To find a crystal among 11 crystals that contain indium with a minimum direct gap of 0.49 eV (within 0.09 eV), candidates were calculated one after another at the r2SCAN+rVV10 level using VASP 6.6.1.

Earlier calculations provide the formation energy for every candidate, as summarized below.

```
candidate   structure  formation energy (eV/atom)
InBP2           P-4m2                     −0.0215
LiInO2           R-3m                     −2.0087
GaInS2             Cm                     −0.7283
In2TeSe          P3m1                     −0.5265
InB3N4           Imm2                     −0.2274
ScInN2           P3m1                     −1.0671
InAlSb2          P3m1                     −0.1913
YGaInN3          Imm2                     −0.7232
InGe2SbTe5       P3m1                     −0.1532
LiInTe2          P3m1                     −0.6476
ScInN2           R-3m                     −1.1349
```

The choice among the candidates is guided by earlier results for crystals that contain indium, in which a higher formation energy mostly came with a smaller minimum direct gap.

The search starts with LiInO2, which yields a minimum direct gap of 3.17 eV. Being too high, this led us to a candidate with a higher formation energy, namely In2TeSe (−0.5265 eV/atom), for which the calculation gives 0.53 eV. This crystal is therefore the one that was looked for, and the search ends after two runs.